The target is an effective electron mass of 0.421 mₑ, within 0.010 mₑ, and the candidates are 10 crystals of space group I-42d. Calculations with PBE in GPAW are run for one of them at a time. The following table lists the band gap for each candidate, taken from earlier calculations.

| candidate | band gap (eV) |
|---|---|
| LiGaS2 | 2.8 |
| CdBi2S4 | 1.0 |
| LiInS2 | 2.2 |
| ZnSiAs2 | 0.9 |
| MgSiP2 | 1.4 |
| LiGaTe2 | 1.6 |
| Ge2SnN4 | 0.8 |
| LiAlS2 | 3.6 |
| AgPN2 | 1.9 |
| LiBS2 | 2.5 |

Earlier results for crystals of space group I-42d show that those with a larger band gap mostly have a larger effective electron mass, and this guides the choice.

Our first choice is LiBS2. The result is 0.433 mₑ. The result exceeds the target. Next comes AgPN2, with a smaller band gap of 1.9 eV, and it gives 0.427 mₑ. This is the crystal we were looking for, and the search ends here.